Among 14 crystals of three elements, we want one whose mean nearest-neighbour distance comes to 2.3642 Å, within 0.0400 Å. The calculations use PBE in GPAW, one candidate at a time. The mean atomic mass is already known for every candidate. Here it is:

| candidate | structure | mean atomic mass (u) |
|---|---|---|
| Ni2AuSn | Heusler | 108.3 |
| CuAuTe2 | R-3m | 128.9 |
| NaInO | P4/mmm | 51.3 |
| RbBH4 | F-43m | 16.7 |
| SnPbC2 | P3m1 | 87.5 |
| MnFeNi2 | C2/m | 57.0 |
| ZnCdSe2 | P3m1 | 83.9 |
| ZrHfN | Cmmm | 94.6 |
| K2ReI6 | Fm-3m | 114.0 |
| SnSiO4 | P2_1/c | 35.1 |
| Co2CuS4 | spinel | 44.2 |
| SrPd2As2 | P4/nmm | 90.1 |
| Sr2ZrO4 | I4/mmm | 47.2 |
| Si3SnC4 | P-43m | 31.4 |

For crystals of three elements, a higher mean atomic mass mostly goes with a larger mean nearest-neighbour distance, as earlier results show. That helps us decide which candidate to try.

The first candidate is SnSiO4, which gives 1.8372 Å. That is too low, so next we try a crystal with a higher mean atomic mass: ZnCdSe2, whose mean atomic mass is 83.9 u. It gives 2.5348 Å. That is too high, so next we try a crystal with a lower mean atomic mass: MnFeNi2, whose mean atomic mass is 57.0 u. It gives 2.5015 Å. Since the result is too high, the next candidate should have a lower mean atomic mass. We take Co2CuS4 (44.2 u) and get 2.2588 Å. The linear estimate from the last two results is a mean atomic mass of about 49.8 u. Among those left, NaInO is nearest at 51.3 u, and its result is 2.3022 Å. Here the search comes to an end without a hit. To see why, look at the range: based on what we have computed and the rule behind the search, the mean atomic mass should sit between 51.3 u and 57.0 u. Every candidate still left lies outside it. Of the crystals we did compute, NaInO came closest, with 2.3022 Å.